Question: which of these 12 films that contain hafnium reaches a surface energy of 2.64 J/m², within 0.05 J/m²? I answer it by calculating candidates one by one with LDA in SIESTA. The table below shows the mean nearest-neighbour distance for every candidate, taken from earlier calculations.

```
candidate      crystal structure    film  mean nearest-neighbour distance (Å)
Hf4CN(010)                  Cmmm   7.6 Å                                 2.19
Hf4ZnSn(010)                C2/m   3.6 Å                                 2.79
ZrHf3O8(010)                Cmmm   6.9 Å                                 1.97
HfWO4(100)                P4/nmm   3.5 Å                                 1.97
HfSiO4(110)             I4_1/amd   9.3 Å                                 1.71
HfO2(100)               P4_2/nmc   7.0 Å                                 1.99
HfSO(001)                  P2_13  11.3 Å                                 2.15
HfN(001)               rock salt  11.4 Å                                 2.19
HfTiO4(100)                I-4m2   5.8 Å                                 1.88
BaHfO2(11-20)                R3m   5.5 Å                                 2.08
HfTaC2(110)               P4/mmm   4.5 Å                                 2.18
ZrHfO4(010)                   Pc   5.0 Å                                 1.99
```

In earlier results for films that contain hafnium, the surface energy is mostly higher when the mean nearest-neighbour distance is larger. This tells me which candidate to try.

I begin with HfO2(100) and get a surface energy of 1.52 J/m². The value is too low, so the next candidate is Hf4CN(010), with a larger mean nearest-neighbour distance of 2.19 Å. It yields 2.64 J/m². This crystal meets the requirement, and the search ends.